We search 12 crystals of space group P4/mmm that contain rhodium for a linear thermal expansion coefficient at 300 K of 4 ×10⁻⁶/K, within 1 ×10⁻⁶/K, calculating one candidate after another with PET-OMAD-S in UPET.

Here is the Debye temperature of each candidate, as found in earlier calculations.

```
candidate  elastic Debye temperature (K)
PtRh                              371.00
NbCo2Rh                           515.66
TaRh2Ir                           434.99
TaCo2Rh                           463.78
RhIr                              480.29
TaRh                              309.31
Al2RhIr                           439.14
AlCuRh2                           415.71
CuRh                              367.72
Sc2AgRh                           311.24
ScAlRh2                           426.37
NbRh                              359.26
```

We can use what is known for crystals of space group P4/mmm that contain rhodium. In earlier results, those with a higher Debye temperature mostly had a smaller linear thermal expansion coefficient at 300 K, so that is how we pick.

First up is TaRh2Ir, which gives 7 ×10⁻⁶/K. Too high. We move to a higher Debye temperature and take RhIr, with 480.29 K, which gives 6 ×10⁻⁶/K. Above the target, so a higher Debye temperature is next: NbCo2Rh with 515.66 K. Result: 4 ×10⁻⁶/K. That matches the target 4 ×10⁻⁶/K within the tolerance, so this is the crystal we wanted.